Using r2SCAN in the unnamed code, I searched for the pressure that brings the lattice parameter c of PtSi (Pnma) to 5.853 Å, within 0.004 Å. Runs can be done at 0, 3, 6 and 12 GPa and at no other setting.

At 6 GPa, the first run gave 5.894 Å. The value so far is too high. Since pressure usually shortens the lattice parameters, I moved to 12 GPa, which gave 5.853 Å. Since this lies within the tolerance, no further runs were needed. The search took two runs in total.